At what strain along [001] under uniaxial stress does SiO2 (I4_1/amd) attain a mean nearest-neighbour distance of 1.774 Å, to within 0.002 Å? Calculations with AM05 in SIESTA are used to answer this. Calculations are available only at the following settings: -2, -1, 0, +1 and +2 %.

A first calculation is made at 0 % and returns 1.764 Å. The result up to this point is too low. Given that stretching a crystal usually moves its atoms apart, the setting +1 % is examined next. It gives 1.773 Å. This value satisfies the tolerance, and the search therefore ends.